The aim is a transverse speed of sound of 1.61 km/s, within 0.05 km/s, among 11 crystals of four elements. Each candidate gets its own PET-OMAD-S calculation in UPET 0.3.1.

Candidates and their known mean atomic mass:

| candidate | mean atomic mass (u) |
|---|---|
| Hf4Si3GeS4 (I-42m) | 83 |
| AlGaIn4P6 (P3m1) | 62 |
| Zr2Ta2CN (P3m1) | 95 |
| Sc2BiSbS4 (C2) | 69 |
| TiNbAlC (P-6m2) | 45 |
| In3SbAsP (P3m1) | 95 |
| Si4Ge3Pb2C3 (P3m1) | 65 |
| In2CuAgSe4 (I-4) | 90 |
| Al4SbAs2P (R3m) | 51 |
| AlGa2In3As6 (P31m) | 80 |
| AlGa10SbP12 (P1) | 51 |

Previous data on crystals of four elements link a higher mean atomic mass to a lower transverse speed of sound in most cases, and that steers which candidate comes next. Starting with AlGaIn4P6, the result is 2.77 km/s. Too high. Next is In2CuAgSe4, which has a higher mean atomic mass (90 u), giving 1.64 km/s. This is the crystal we were looking for, so the search stops here.